# Point defects in crystals that contain tin with a chosen substitution energy

Search among 11 point defects in crystals that contain tin for a substitution energy of −0.392 eV, within 0.050 eV. Each substitution energy is calculated separately, with LDA in VASP 6.6.1.

Below is the change in volume per atom for each candidate, taken from earlier calculations.

| candidate | crystal structure | defect | change in volume (%) |
|---|---|---|---|
| Si5SnC6 | P3m1 | N-doped, cell of 48 atoms | −0.3 |
| Si4SnC5 | R3m | N-doped, cell of 40 atoms | −0.1 |
| Zn2GeSnO6 | R3 | Au-doped, cell of 40 atoms | 2.3 |
| SiGe3Sn2 | P3m1 | Sb-doped, cell of 24 atoms | 0.7 |
| Ca3Rh4Sn13 | Pm-3n | Pb-doped, cell of 40 atoms | 0.2 |
| InAg6Sn | P4/mmm | As-doped, +3% biaxial strain in the (001) plane, cell of 32 atoms | −0.7 |
| Ge5Sn | P3m1 | Ga-doped, cell of 24 atoms | −2.3 |
| Ge3Sn3N8 | Pm | Al-doped, cell of 28 atoms | −2.0 |
| MgSnTeS | R3m | Se-doped, cell of 52 atoms | 0.5 |
| Ge2SnTe2Se | P3m1 | Sb-doped, cell of 24 atoms | 1.2 |
| Si3GeSnC3 | P3m1 | Ga-doped, cell of 32 atoms | −0.7 |

For point defects in crystals that contain tin, a larger change in volume per atom mostly goes with a higher substitution energy. We use this to pick the next candidate.

The search begins with Sb-doped SiGe3Sn2, whose substitution energy is 0.540 eV. The result is above the target. So the next pick is N-doped Si4SnC5, with a smaller change in volume per atom of −0.1 %. It gives −0.412 eV. The result is within the tolerance. The search ends with this crystal.